Search over 9 crystals of two elements for a density of 3.859 g/cm³ within 0.400 g/cm³. Method: PET-MAD-S 1.6 in UPET, one candidate per run. The table gives the known mean atomic mass for every candidate.

```
candidate    structure  mean atomic mass (u)
SiO2               R32                  20.0
Nb3Ga            Pm-3n                  87.1
BSb        zinc blende                  66.3
TiMo3             Cmmm                  83.9
PtSb         NiAs type                 158.4
SiSn             I-4m2                  73.4
TiTa            P4/nmm                 114.4
TiRe              Cmmm                 117.0
TaO2            rutile                  71.0
```

Guide: for crystals of two elements, earlier results show a higher density mostly where the mean atomic mass is higher.

TiTa comes first and yields 10.752 g/cm³. Too high. Next is SiO2, whose mean atomic mass is lower (20.0 u). Result: 2.083 g/cm³. Too low. Next is BSb, whose mean atomic mass is higher (66.3 u). Result: 6.096 g/cm³. After three runs, the search ends without a match for 3.859 g/cm³. By the results and the guiding rule, the mean atomic mass should fall between 20.0 u and 66.3 u. No untried candidate has a mean atomic mass there. The nearest result was that of SiO2, at 2.083 g/cm³.